At what share of Ga replaced by Al does the lattice parameter a of MgGa4CdO8 (F-43m) reach 8.2464 Å, to within 0.0100 Å? We answer this with PBEsol calculations in ABINIT. Since calculations could be done at 0, 25, 50, 75 and 100 % only, the question must be answered among these values.

The first run, at 75 %, gives 8.3096 Å. The result lies above the target, and the direction is not yet known, so we add a run at 100 %. It gives 8.2464 Å. The result is therefore acceptable and no further runs are needed.